**Which number of layers gives SnSeS (P3m1) the wanted band gap**

At which number of layers does SnSeS (P3m1) have a band gap of 0.584 eV, within 0.030 eV? The calculations below, done with PBE+D3 in PySCF, answer this. Structure relaxation was done earlier, with PBE+D3(BJ). Settings other than 1, 2, 3 and 4 layers cannot be run.

The first run, at 2 layers, gives 0.784 eV.

Too high. One point does not tell which way to move, so the next run is at 1 layer and gives 0.928 eV.

That moved away from the target. Going to the other side, at 4 layers, gives 0.370 eV.

With the target between the results at 2 layers and 4 layers, the next setting is 3 layers, giving 0.587 eV.

This lies within the tolerance of the target, which ends the search.